For HfTi3O8 (C222), the biaxial strain in the (010) plane is varied until the minimum direct gap is within 0.02 eV of 1.98 eV. The runs use PBEsol in VASP. The available settings are limited to 0, +1.5, +3 and +4.5 %.

Starting at +1.5 %, the result is 2.09 eV. Since the result is too high and the direction of change is unknown from one point, a run at 0 % is added. It yields 2.24 eV. A linear estimate based on the last two runs gives roughly +2.6 %. The next run uses +3 %, nearest to that, and yields 1.97 eV. The value falls inside the tolerance, which ends the search.